This section describes a search among 11 crystals of space group P-4m2 for a bulk modulus of 49.62 GPa, with a tolerance of 7.00 GPa. Calculations are performed with LDA in SIESTA 5.4.2, one candidate at a time.

The mean nearest-neighbour distance of each candidate, known from earlier calculations, is listed below.

```
candidate	mean nearest-neighbour distance (Å)
Ga2AsP	2.382
AlBAs2	2.211
AlBP2	2.107
AlBN2	1.681
CdCuO2	2.002
In2SbAs	2.687
GaInAs2	2.507
Cd2TeSe	2.668
ZnCdO2	2.011
GeSnPb2	2.787
HfTaC2	2.080
```

Earlier results for crystals of space group P-4m2 show that those with a larger mean nearest-neighbour distance mostly have a lower bulk modulus. This is used to guide the choice of candidates. For GaInAs2, the first candidate, the calculated bulk modulus is 64.97 GPa. A larger mean nearest-neighbour distance is sought in the next candidate because the last result lies above the target. This leads to Cd2TeSe, with 2.668 Å, which gives 54.11 GPa. This crystal is therefore accepted as the one looked for, and the search is concluded.